Determination of the strain along a shortest lattice vector under uniaxial stress that gives BiSbTe3 (single layer) the required electron affinity

Calculations with PBEsol+D3(BJ) in VASP 6.6.1 are carried out at several settings of strain along a shortest lattice vector under uniaxial stress in order to determine where the electron affinity of BiSbTe3 (single layer) reaches 4.432 eV, within 0.010 eV. The crystal structures used in these calculations had previously been relaxed with PBEsol. Runs can be carried out at 0, +1, +2 and +4 % only.

The first run, at 0 %, gives 4.364 eV. With the first run placed at the limit of the range and its value below the target, the choice of direction is fixed. The workflow proceeds to +1 %, for which the result is 4.431 eV. The deviation from 4.432 eV is within the tolerance. The search is therefore complete after two runs.